Screening films with (100) faces by net spin moment per atom

This search goes through 12 films with (100) faces, calculating one net spin moment per atom at a time with PBE in VASP 6.6.1, until one comes within 0.070 μB of 0.841 μB. Before these calculations, the structures had been relaxed with another method, PBEsol.

From earlier calculations, the candidates have the following values of density of states near the Fermi level.

| candidate | crystal structure | film | DOS within 0.2 eV of the Fermi level (states/eV per atom) |
|---|---|---|---|
| MnFeGe2(100) | P2_1 | 13.9 Å | 0.693 |
| LiMnAs(100) | P4/nmm | 7.6 Å | 0.501 |
| Fe4Ni(100) | C2/m | 5.7 Å | 1.057 |
| Mn2Sb(100) | P4/nmm | 7.7 Å | 0.851 |
| Cr2SeO3(100) | – | 9 Å, Se at the surface | 0.412 |
| CoNiAg4Sn2(100) | – | 9 Å, Co at the surface | 0.738 |
| CoNiRu(100) | P2_1/m | 8.7 Å | 1.577 |
| Mn2SiGe(100) | P2_1 | 13.7 Å | 0.615 |
| CoRuSiGe(100) | P2_1 | 9.3 Å | 0.597 |
| CoNiCu(100) | C2/m | 18.3 Å | 1.021 |
| CrO2(100) | – | 9 Å, O at the surface | 0.367 |
| CoRuSi2(100) | P2_1 | 9.1 Å | 0.487 |

The choice of candidate is guided by earlier results for films with (100) faces, in which a higher density of states near the Fermi level mostly came with a larger net spin moment per atom. The search starts with Mn2SiGe(100), which gives 0.705 μB. Since the result is below the target, we look for a higher density of states near the Fermi level. MnFeGe2(100), at 0.693 states/eV per atom, gives 0.909 μB. This crystal is the one we were looking for, so the search ends after two runs.